### Volume per atom of Si4Ge (R-3m) as a function of biaxial strain in the (0001) plane

The target is a volume per atom of 20.484 Å³ ± 0.020 Å³ for Si4Ge (R-3m). The required biaxial strain in the (0001) plane is found from PET-OMat-S runs in UPET. The accessible settings are restricted to -1.5, -1, -0.5 and 0 %.

The first run, at 0 %, gives 20.984 Å³.

With the value too high, the next step follows from physics: stretching a crystal usually gives it more volume. Hence -0.5 %, giving 20.823 Å³.

A straight line through the last two runs reaches the target at about -1.55 %. The nearest available setting, -1.5 %, gives 20.493 Å³.

This meets the target of 20.484 Å³ within tolerance, ending the search after three runs.